The aim is to find the biaxial strain in the (0001) plane at which Ti2NbN3 (P-3m1) has a density of 6.48 g/cm³, to within 0.01 g/cm³. Each trial setting is calculated with PBEsol using VASP 6.6.1. Runs are available at 0, +0.8, +1.6 and +2.4 % and at no other settings.

The search opens with a run at 0 %, which gives 6.58 g/cm³.

The value obtained so far is too high. Since stretching a crystal usually lowers its density, the next run uses +1.6 %, which gives 6.46 g/cm³.

The target is bracketed by the runs at 0 % and +1.6 %. A run at +0.8 %, in between, gives 6.52 g/cm³.

The target of 6.48 g/cm³ is bracketed by the results of the adjacent settings +0.8 % and +1.6 %, and neither result lies within the tolerance. This ends the search without a match. The best available is +1.6 %, with 6.46 g/cm³, while a straight line between the two results gives about +1.33 % as the setting that would reach the target.